# Selecting crystals that contain lead by maximum zone-centre phonon frequency without LO shift

The target is a maximum zone-centre phonon frequency without LO shift of 515.87 cm⁻¹, within 20.00 cm⁻¹, among 10 crystals that contain lead. Each candidate is calculated in turn with PBE, using VASP 6.6.1.

Known values of the volume per atom from earlier calculations are collected for all candidates here.

| candidate | structure | volume per atom (Å³) |
|---|---|---|
| CdPbAs2 | P-4m2 | 31.170 |
| BaPbAsI | Pmm2 | 51.486 |
| PdPb2O3 | Immm | 16.089 |
| SrTi2PbO6 | Fm-3m | 12.377 |
| Cs2PbCl6 | Fm-3m | 35.267 |
| TaPbO3 | cubic perovskite | 13.641 |
| GePbO4 | Cmmm | 12.167 |
| Ba2PbP2 | P-4m2 | 33.995 |
| SrHfTiPbO6 | F-43m | 13.267 |
| GaPb2BiO6 | Fm-3m | 13.885 |

Among crystals that contain lead, a larger volume per atom has mostly gone with a lower maximum zone-centre phonon frequency without LO shift in earlier results, and the search uses this to choose. A first calculation, for CdPbAs2, yields 184.01 cm⁻¹. With the result too low, TaPbO3 is chosen for its smaller volume per atom of 13.641 Å³. It returns 523.17 cm⁻¹. This is the crystal the search was looking for, found after two runs.